Using SevenNet-l3i5 in SevenNet, the density of GaNi6Sn (P-6m2) is calculated at several values of the biaxial strain in the (0001) plane until it comes to 9.08 g/cm³, within 0.02 g/cm³. The available settings are 0, +1.2, +2.4 and +3.6 %. Runs at other values are not possible.

Run 1 is at 0 %. It gives 9.19 g/cm³. Current value: too high. Because stretching a crystal usually lowers its density, the search moves toward +2.4 %. Result: 8.95 g/cm³. Drawing a straight line through the last two points puts the target near +1.1 %. We run at +1.2 %, the closest setting, and get 9.07 g/cm³. The result falls within the tolerance. No further runs are needed.